### Determination of the biaxial strain in the (111) plane at which Mg3CdS4 (P-43m) attains a target mean nearest-neighbour distance

The biaxial strain in the (111) plane at which the mean nearest-neighbour distance of Mg3CdS4 (P-43m) reaches 2.411 Å, within 0.002 Å, was sought by calculations at the PBEsol level with VASP. Only the settings -4.5, -3, -1.5 and 0 % can be used for the runs.

The first run, at 0 %, gave 2.455 Å. A value that is too high has been obtained up to this point. Since stretching a crystal usually moves its atoms apart, the setting −1.5 % is selected next, and the result is 2.439 Å. A linear estimate from the two most recent runs gives about −4.1 %. Since −4.5 % is the nearest available setting, it was used. The result was 2.410 Å. This lies within the tolerance, and the search is ended.